## Which biaxial strain in the (001) plane gives W (bcc) the strain normal to the plane we want

The question here is at which biaxial strain in the (001) plane the strain normal to the plane of W (bcc) reaches 1.6 %, within 0.2 %. We answer it with spline MEAM calculations in LAMMPS. The available settings are -2, -1, +1 and +2 %, and no others can be run.

The first run, at -1 %, gives 0.8 %. The value so far is too low. Since a crystal that is stretched in a plane usually gets thinner across it, the next setting to try is -2 %, and it gives 1.6 %. This is close enough to the target of 1.6 %, which ends the search after two runs.